We have 13 crystals that contain niobium and want the one whose minimum direct gap is 2.446 eV, give or take 0.100 eV. Each candidate is calculated separately with PBE in GPAW.

The mean atomic mass of each candidate, known in advance, is listed here.

```
candidate           mean atomic mass (u)
NbCuO3 (C2/m)                      40.89
NbInO4 (P2_1/c)                    45.29
YTaNbAlO8 (P2)                     43.14
YNbO4 (I4_1md)                     40.97
LaScNb2O8 (I-4)                    41.47
NbBiTe5 (Pm)                      134.27
NbBrO2 (P4/mmm)                    51.20
Mg4NbInO8 (I-4)                    30.92
Ca2ScNbO6 (I4/m)                   31.40
NaNbSe2 (P6_3/mmc)                 68.46
NbInGe2O6 (Amm2)                   44.90
Nb3N5 (Cmcm)                       43.59
Rb3NbO8 (I-42m)                    39.78
```

Looking at earlier results for crystals that contain niobium, the ones with a higher mean atomic mass mostly show a smaller minimum direct gap, so the mean atomic mass serves as a guide in the choice.

1. For Rb3NbO8, the first one tried, the minimum direct gap is 2.957 eV.
2. To bring the value down, the next candidate needs a higher mean atomic mass. That is NbInO4, with 45.29 u, which gives 2.399 eV.

The answer is NbInO4, with 2.399 eV, found after two runs.